The aim is to find which of 10 crystals that contain cobalt has an elastic constant C33 of 337 GPa, to within 4 GPa. The elastic constant C33 is calculated for one candidate at a time with PBE in the unnamed code. The volume per atom of each candidate, known from earlier calculations, is listed below.

| candidate | volume per atom (Å³) |
|---|---|
| AlCo2W (P4/mmm) | 12.33 |
| V2MnCoSb2 (R3m) | 16.41 |
| CoO (R-3m) | 9.23 |
| Al2CoPt (P4/mmm) | 13.24 |
| InFe2Co4Sb (R-3m) | 13.48 |
| Al4CoAg (R-3m) | 17.05 |
| MgCoO3 (R-3) | 9.63 |
| HfCoNiSi2 (I-4m2) | 13.56 |
| Fe3Co2Ni (P-3m1) | 11.54 |
| ZrCoP2 (P4/nmm) | 14.41 |

Among crystals that contain cobalt, a larger volume per atom has mostly gone with a lower elastic constant C33 in earlier results. The search uses this to pick the next candidate. The first candidate is InFe2Co4Sb, with an elastic constant C33 of 276 GPa. The result falls short of the target, so a crystal with a smaller volume per atom is needed. Fe3Co2Ni, with 11.54 Å³, gives 333 GPa. This is the crystal that matches 337 GPa, so the search finishes here.